Screening crystals of space group Cm by band gap

Here we go through 10 crystals of space group Cm, calculating the band gap of one at a time with PBE in VASP, until one reaches 1.168 eV within 0.050 eV. Here are the formation energies of the candidates, from calculations done before.

| candidate | formation energy (eV/atom) |
|---|---|
| Si7Ge3Sn2 | 0.0881 |
| GaIn5N6 | 0.0269 |
| Ti2NiMo3 | 0.0876 |
| Ta5NbC3 | -0.5961 |
| Al2In4As3P3 | -0.3134 |
| ZnAlGa3CdO8 | -1.7805 |
| Lu3GaO6 | -3.1114 |
| MgZn4Cd3Se3S5 | -0.7597 |
| Si4Ge4SnC3 | 0.3917 |
| Ga3InBi2SbP | -0.0512 |

For crystals of space group Cm, earlier results suggest that as the formation energy rises, the band gap tends to fall. That helps in choosing which candidate to try. For Si4Ge4SnC3, the first candidate, the band gap is 0.000 eV. Since the value is too low, we move to Ta5NbC3, which has a lower formation energy (-0.5961 eV/atom). The result is 0.000 eV. This is too low, so we go to a crystal with a lower formation energy: ZnAlGa3CdO8, whose formation energy is -1.7805 eV/atom. It gives 1.161 eV. The search ends here, since this crystal is the one sought.